This section determines the pressure at which the lattice parameter a of MgAlInO4 (R3m) equals 3.2690 Å to within 0.0020 Å, using PBEsol calculations in Quantum ESPRESSO. Runs can be performed at 0, 2, 4 and 6 GPa and at no other settings.

The search begins at 0 GPa, where the value is 3.2813 Å. The current value is too high. It is known that pressure usually shortens the lattice parameters. The search therefore moves to 2 GPa, which yields 3.2688 Å. This meets the target: at 2 GPa the value is 3.2688 Å, after two runs in total. Interpolation between the runs places the setting for exactly 3.2690 Å at about 1.97 GPa.